# Finding a chosen density among crystals of space group Cmmm

Goal: among 13 crystals of space group Cmmm, find one with a density of 7.664 g/cm³ (tolerance 0.200 g/cm³). Each candidate is calculated separately in VASP at the PBE level. The mean atomic mass, already known, is listed for each candidate:

| candidate | mean atomic mass (u) |
|---|---|
| Al4Cu | 34.29 |
| NbTeS4 | 58.12 |
| WTeS4 | 73.28 |
| B3C2 | 11.29 |
| HoHgF4 | 73.59 |
| HfSiO4 | 45.10 |
| AgPbCl3 | 84.28 |
| Al2GaP3 | 36.10 |
| WSi3C2 | 48.69 |
| CaAu4 | 165.59 |
| P2Te | 63.18 |
| BiN | 111.49 |
| Na3YbGeSe | 65.60 |

For crystals of space group Cmmm, earlier results link a higher mean atomic mass with a higher density in most cases. Candidates are picked with this in mind.

1. For HoHgF4, taken first, the density is 6.143 g/cm³.
2. The result lies below the target. The next candidate therefore has a higher mean atomic mass: BiN, at 111.49 u, which gives 7.797 g/cm³.

Close enough to 7.664 g/cm³, so this crystal is the answer. Stopped after two runs.